### Searching crystals that contain lithium for a target density

This section searches 11 crystals that contain lithium for a density of 4.8 g/cm³, with a tolerance of 0.1 g/cm³. Each candidate is calculated in turn with rSCAN using GPAW. For all candidates, the mean atomic mass is already available, as listed below.

```
candidate	structure	mean atomic mass (u)
LiBeAs	P4/nmm	30
NaLi7O4	P-43m	11
KLiSe	P4/nmm	42
Li2AlPt	F-43m	59
LiBeSb	P4/nmm	46
LiGaGe	P6_3mc	50
Li2S	antifluorite	15
LiAlSi	half-Heusler	21
LiCl	wurtzite	21
Li6AsClO5	F-43m	18
Li3P	Fm-3m	13
```

Earlier results for crystals that contain lithium show that those with a higher mean atomic mass mostly have a higher density. This guides the choice of candidates. The first candidate is KLiSe, with a density of 2.8 g/cm³. Too low a value calls for a higher mean atomic mass, so Li2AlPt (59 u) follows. It gives 7.2 g/cm³. A straight line through the previous two results reaches the target at a mean atomic mass of about 50 u. Calculating LiGaGe, the closest remaining candidate at 50 u, gives 4.8 g/cm³. This is the crystal that was looked for, and the search ends.